The aim was to find which of 11 crystals of space group Cm had a mean nearest-neighbour distance of 2.6163 Å, within 0.0200 Å. The mean nearest-neighbour distance was calculated with r2SCAN+D3(BJ) in VASP, one candidate at a time.

The candidates and their known values of mean atomic mass were as follows.

| candidate | mean atomic mass (u) |
|---|---|
| In5BiTe9 | 128.77 |
| In5BiSe9 | 99.59 |
| Si2Te3S | 78.50 |
| Ta2ReMoS8 | 75.05 |
| In5BiS9 | 71.44 |
| Sb4As2TeSe3 | 100.14 |
| Bi3SbTe2Se2S2 | 122.60 |
| Sn3Se2S4 | 71.37 |
| ScB7N8 | 14.54 |
| Ga3In3Se4S2 | 77.80 |
| Bi4TeSe5 | 135.84 |

Earlier results for crystals of space group Cm had shown that those with a higher mean atomic mass mostly had a larger mean nearest-neighbour distance. This guided the choice of candidates.

The first candidate was ScB7N8, with a mean nearest-neighbour distance of 1.4723 Å.

The value lay below the target. Bi3SbTe2Se2S2, with a higher mean atomic mass of 122.60 u, was calculated next and gave 2.8447 Å.

Following a straight line through the two latest results, the target lay at a mean atomic mass of about 104.62 u. Sb4As2TeSe3, at 100.14 u, was the nearest of those left and gave 2.6135 Å.

This crystal was the one sought, and no further candidates were examined.